At what share of Mg replaced by Ca does MgC2 (P4_2/mnm) reach a refractive index of 1.940, to within 0.006? Calculations with r2SCAN in the unnamed code answer this. Only the settings 0, 25, 50, 75 and 100 % are available for runs.

A first calculation at 75 % yields 1.890. This is below the target. With only one point, the direction is not yet clear, so we try 25 % next, which gives 1.944. That is within the tolerance, and the search is complete. Between the runs, the value would be exactly 1.940 at about 28.7 %, by interpolation.